Goal: among 9 crystals of space group P6_3/mmc, find one with a density of 2.352 g/cm³ within 0.200 g/cm³. Each candidate is calculated in turn with PBE using VASP.

For guidance, the known mean atomic mass of each candidate appears in the following table.

| candidate | mean atomic mass (u) |
|---|---|
| Ti2SeS | 51.69 |
| CdO2 | 48.14 |
| TaAlO3 | 51.19 |
| KY3 | 76.45 |
| KMgF3 | 24.08 |
| GaAs | 72.32 |
| LiTa3 | 137.45 |
| ZnSn2N | 79.20 |
| LiV | 28.94 |

Among crystals of space group P6_3/mmc, earlier results show that a higher mean atomic mass mostly goes with a higher density, and the choice follows this.

1. The first candidate is TaAlO3, and its density comes out as 8.087 g/cm³.
2. Too high. Turning to a lower mean atomic mass, the next candidate is KMgF3 (24.08 u), which gives 2.526 g/cm³.

This crystal is the one sought, matching 2.352 g/cm³. The search ends after two runs.